## Which of the crystals of space group Pm that contain nitrogen reaches a given band gap

Among 9 crystals of space group Pm that contain nitrogen, we look for one with a band gap of 3.6 eV within 0.1 eV, calculating the band gap with r2SCAN+SOC in the unnamed plane-wave code for one candidate at a time.

The table below lists the known mean atomic mass of every candidate.

```
candidate,mean atomic mass (u)
Ta2NbCN2,82
Ta2VCN2,75
Ge2SnN4,46
AlIn3N4,53
Ta2RuCN2,84
Ta2WCN2,98
SiGeSnN4,39
GaIn3N4,59
Si5SnN8,27
```

Earlier results establish a rule that holds for crystals of space group Pm that contain nitrogen: as the mean atomic mass rises, the band gap mostly falls. This rule steers the search. The first candidate is Ta2NbCN2, and its band gap comes out as 0.0 eV. The value falls short of the target, so we move to Si5SnN8, whose mean atomic mass of 27 u is lower. It gives 3.5 eV. This crystal is the one the search looks for, so it ends here.